Determination of the thickness of a film with (11-20) faces yielding a specified mean nearest-neighbour distance for ZnCdO2 (R3m)

A mean nearest-neighbour distance of 2.0046 Å, within 0.0010 Å, was sought for ZnCdO2 (R3m) by varying the thickness of a film with (11-20) faces. All runs were performed with PBE+D3(BJ) in SIESTA. Only the values 5, 6.7, 8.4 and 10.1 Å can be sampled in the calculations.

The first run, at 5 Å, gave 1.9776 Å. Since the first run, at the outermost setting, gave too low a value, only one direction was left open. Accordingly, 6.7 Å was examined next, and 1.9868 Å was obtained. The direction proved correct but the step too small, and a further run at 10.1 Å gave 2.0044 Å. This result is within the tolerance, so the search was concluded.